### Finding a crystal of chosen density among crystals that contain niobium

The aim is to find, among 9 crystals that contain niobium, one with a density of 12.92 g/cm³, to within 0.20 g/cm³. The density is calculated with PET-OMAD-S in UPET, one candidate at a time.

The candidates are listed below with their mean atomic mass, which is already known.

```json
[
  {"candidate": "NbSb2", "structure": "C2/m", "mean atomic mass (u)": 112},
  {"candidate": "TaNb2VAs2P2", "structure": "Pmn2_1", "mean atomic mass (u)": 79},
  {"candidate": "ZrTi3Nb2N6", "structure": "P3m1", "mean atomic mass (u)": 42},
  {"candidate": "NbSi3Ge2C2", "structure": "Cmm2", "mean atomic mass (u)": 43},
  {"candidate": "Na3NbO8", "structure": "I-42m", "mean atomic mass (u)": 24},
  {"candidate": "ZrNbV4", "structure": "Cm", "mean atomic mass (u)": 65},
  {"candidate": "Nb2C", "structure": "Pnma", "mean atomic mass (u)": 66},
  {"candidate": "NbSi3C4", "structure": "P3m1", "mean atomic mass (u)": 28},
  {"candidate": "TaNbBi2", "structure": "Cm", "mean atomic mass (u)": 173}
]
```

Among crystals that contain niobium, a higher mean atomic mass has mostly gone with a higher density in earlier results. The choice follows this.

Candidate one is TaNb2VAs2P2: 8.31 g/cm³. Too low, so the search moves to a higher mean atomic mass and takes TaNbBi2, with 173 u. The result is 12.82 g/cm³. This crystal is the one sought, and the search ends.